Tuning the lattice parameter b of SiGeN2F2 (Cmmm) by pressure

The aim is to find the pressure at which the lattice parameter b of SiGeN2F2 (Cmmm) reaches 7.33 Å, within 0.02 Å. This is determined by calculations with PBE+D3(BJ) in VASP. Calculations can be carried out only at the following settings: 0, 1.5, 3, 4.5 and 6 GPa.

At 3 GPa, the first run yields 7.19 Å. At this stage the result was too low. It is known that pressure usually shortens the lattice parameters. Accordingly, the search moved to 1.5 GPa, where the calculated value was 7.28 Å. A linear estimate from the last two runs places the target near 0.7 GPa. The closest available setting is 0 GPa, which gives 7.40 Å. The target value, 7.33 Å, falls between the results for 0 GPa and 1.5 GPa, which are neighbouring settings. Neither result lies within the tolerance, and the search therefore found no suitable setting. The setting 1.5 GPa comes closest, with 7.28 Å, and a linear estimate places the target near 0.9 GPa.